We search 10 crystals that contain copper for one whose minimum direct gap equals 3.604 eV within 0.100 eV. Each candidate in turn gets a calculation with HSE06 in the unnamed plane-wave code. Before these calculations, the crystal structures were relaxed with r2SCAN.

The known mean atomic mass of all candidates appears in the following table.

```
candidate           mean atomic mass (u)
CuScO2 (R-3m)                      35.12
AlCuO2 (P6_3/mmc)                  30.63
CuScO2 (P6_3/mmc)                  35.12
SrCu2O2 (I4_1/amd)                 49.34
CuPN2 (I-42d)                      30.63
Cu2HgSnSe4 (I-42m)                 95.28
Y2InCu3O6 (C2/m)                   48.27
Ba2CuO2F (R-3m)                    64.87
Cu2ZnSnS4 (I-4)                    54.93
ZnCu2GeS4 (I-4)                    49.17
```

The choice follows a trend from earlier results for crystals that contain copper: those with a higher mean atomic mass mostly have a smaller minimum direct gap.

We begin with Cu2ZnSnS4 and obtain 1.308 eV. Too low, so we pick a crystal with a lower mean atomic mass, namely AlCuO2 at 30.63 u. It yields 3.940 eV. Too high, so we pick a crystal with a higher mean atomic mass, namely CuScO2 (R-3m) at 35.12 u. It yields 3.652 eV. So the search ends here, with the crystal it looks for.